To find which of 13 crystals of space group R3 that contain oxygen reaches a minimum direct gap of 2.78 eV to within 0.10 eV, candidates were calculated in turn using LDA as implemented in CP2K. All calculations start from geometries that had been relaxed with PBEsol.

The table below gives the known mean atomic mass of every candidate.

| candidate | mean atomic mass (u) |
|---|---|
| YAl3O6 | 27 |
| ScAl2InO6 | 31 |
| Ti2CdSnO6 | 42 |
| LaSc2AlO6 | 35 |
| Y2GaInO6 | 46 |
| ScAlO3 | 24 |
| InCo3O6 | 39 |
| YIn3O6 | 53 |
| ZrTiCd2O6 | 46 |
| AlGa2InO6 | 38 |
| Y2AlGaO6 | 37 |
| YScBi2O6 | 65 |
| YScIn2O6 | 46 |

The choice was guided by earlier results for crystals of space group R3 that contain oxygen, in which a higher mean atomic mass usually accompanied a smaller minimum direct gap.

The first candidate is Ti2CdSnO6, whose minimum direct gap comes out as 1.86 eV.

Since the value falls short of the target, the next candidate is LaSc2AlO6, whose mean atomic mass is lower at 35 u. Its result is 4.20 eV.

Drawing a straight line through the last two points suggests a mean atomic mass of roughly 39 u, and InCo3O6, at 39 u, is the closest candidate left. Its value is 0.46 eV.

A straight line through the last two results puts the target at a mean atomic mass of about 37 u. Of the remaining candidates, Y2AlGaO6 comes closest with 37 u, and it gives 4.85 eV.

Too high a value calls for a higher mean atomic mass, so AlGa2InO6, with 38 u, follows and gives 2.79 eV.

Its result meets the target of 2.78 eV within the tolerance, which identifies it as the crystal sought.